Looking through films with (10-11) faces for a given ionisation energy

I used HSE06@PBE in GPAW to find which of 14 films with (10-11) faces reaches an ionisation energy of 4.2 eV. The tolerance was 0.2 eV, and each run covered one candidate. The crystal structures had been relaxed beforehand with PBEsol, a different method from the one used here.

I looked up the band gap for each candidate in earlier calculations. The table below lists them.

| candidate | crystal structure | film | band gap (eV) |
|---|---|---|---|
| SrCd2As2(10-11) | P-3m1 | 3.4 Å | 1.38 |
| SrSb2O6(10-11) | P-31m | 14.0 Å | 3.95 |
| Li2ZrN2(10-11) | P-3m1 | 7.5 Å | 2.17 |
| Y2TeO6(10-11) | R-3 | 4.9 Å | 4.68 |
| Li2SnN2(10-11) | P-3m1 | 5.0 Å | 2.12 |
| CaCd2Sb2(10-11) | P-3m1 | 14.2 Å | 1.03 |
| La2O3(10-11) | P-3m1 | 11.8 Å | 2.16 |
| Si(10-11) | P6_3/mmc | 10.3 Å, H-capped | 1.52 |
| C(10-11) | R-3 | 13.4 Å, H-capped | 3.68 |
| NaNbO3(10-11) | R-3 | 17.7 Å | 5.82 |
| Al2O3(10-11) | R-3c | 3.9 Å | 5.17 |
| GaInO3(10-11) | R-3 | 8.6 Å | 2.75 |
| Ga2O3(10-11) | R-3c | 4.1 Å | 3.99 |
| AlGaO3(10-11) | R-3 | 8.1 Å | 4.59 |

The choice was guided by earlier results for films with (10-11) faces. In those, a larger band gap mostly came with a higher ionisation energy.

The search began with La2O3(10-11). That gives 3.1 eV. Too low, so I picked GaInO3(10-11), whose band gap is larger at 2.75 eV. Its result is 7.8 eV. A straight line through the last two results puts the target at a band gap of about 2.30 eV. Li2ZrN2(10-11) comes nearest among those left, at 2.17 eV. It gives 4.1 eV. This is the one. The search among the crystals stops here.